A search among crystals that contain sodium for a target maximum zone-centre phonon frequency without LO shift

Calculations with PET-OMat-S in UPET are used to find, among 12 crystals that contain sodium, a crystal with a maximum zone-centre phonon frequency without LO shift of 222.4 cm⁻¹, within 20.0 cm⁻¹. The candidates are treated one at a time. The following table lists the mean nearest-neighbour distance of the candidates, taken from earlier calculations.

| candidate | structure | mean nearest-neighbour distance (Å) |
|---|---|---|
| Na6SbPTe8 | Amm2 | 2.87 |
| NaLiV4O8 | F-43m | 2.02 |
| K3Na3Bi2 | P-6m2 | 3.44 |
| Na2ZnGeO4 | P-3m1 | 2.08 |
| Na4Mg2CS2 | P4/mmm | 2.61 |
| Na2Ca2SbAs | P4mm | 2.98 |
| Na3AuCl4 | I4/mmm | 2.79 |
| Na4SrSe2I2 | P4/mmm | 2.96 |
| Na5Cd2As3 | I4/mmm | 2.96 |
| NaFeBi2O6 | R3 | 2.12 |
| NaSrIn2 | Heusler | 3.40 |
| Na2AgN | P4/mmm | 2.24 |

Earlier results for crystals that contain sodium show that those with a larger mean nearest-neighbour distance mostly have a lower maximum zone-centre phonon frequency without LO shift. This tendency guides the choice of candidates here. For Na2AgN, the first crystal considered, the maximum zone-centre phonon frequency without LO shift comes out as 592.2 cm⁻¹. Since the result exceeds the target, the next candidate is chosen with a larger mean nearest-neighbour distance. This is NaSrIn2, with a mean nearest-neighbour distance of 3.40 Å, and its calculation yields 139.4 cm⁻¹. To raise the result, a candidate with a smaller mean nearest-neighbour distance is selected, namely Na2Ca2SbAs (2.98 Å). It yields 215.8 cm⁻¹. This crystal is therefore the one that was sought, and the search ends after three runs.